Setting the share of Hf replaced by Ti so that HfNiSn (half-Heusler) has the required longitudinal speed of sound

The longitudinal speed of sound of HfNiSn (half-Heusler) is to be brought to 5.4 km/s, within 0.1 km/s, by choosing the share of Hf replaced by Ti. Each run is a PBEsol calculation in VASP. The available settings are 0, 25, 50, 75 and 100 %. Runs cannot be performed anywhere else.

The first run, at 100 %, gives 5.7 km/s. The first run, at the outermost setting, gave a value that is too high. With that, the search can only move in one direction. Next comes 50 %, with a result of 5.2 km/s.

A straight line through the last two runs reaches the target at about 70 %. The nearest available setting is 75 %, which gives 5.4 km/s. The result agrees with the target of 5.4 km/s within the tolerance, so no further runs are needed.